## Searching crystals of three elements for a target mean nearest-neighbour distance

Goal: find among 12 crystals of three elements one with a mean nearest-neighbour distance of 1.91 Å within 0.04 Å. Candidates are calculated one after another using r2SCAN in VASP 6.6.1.

The table lists the mean atomic mass of all candidates, known beforehand.

| candidate | structure | mean atomic mass (u) |
|---|---|---|
| Na2GeO3 | Cmc2_1 | 27.77 |
| NaHgCl3 | cubic perovskite | 65.99 |
| BaCoO3 | P6_3/mmc | 48.85 |
| Ta4AsP3 | Cm | 111.46 |
| Si2GeSn | Fmm2 | 61.88 |
| BaSrGe | half-Heusler | 99.19 |
| ZrRuN2 | P-6m2 | 55.08 |
| MgSb2C2 | P-3m1 | 58.37 |
| GaAlN2 | Pca2_1 | 31.18 |
| GeNi2O4 | spinel | 36.29 |
| Cd5Te4Se | I4/mmm | 115.14 |
| V2CoSe4 | C2/m | 68.10 |

For crystals of three elements, earlier results link mean atomic mass and mean nearest-neighbour distance. A higher mean atomic mass mostly means a larger mean nearest-neighbour distance. The next candidate is chosen on that basis. First: NaHgCl3. Result: 2.85 Å. Too high. So the next pick has a lower mean atomic mass. GaAlN2, with 31.18 u, gives 1.90 Å. This is the crystal the search was for. The search ends.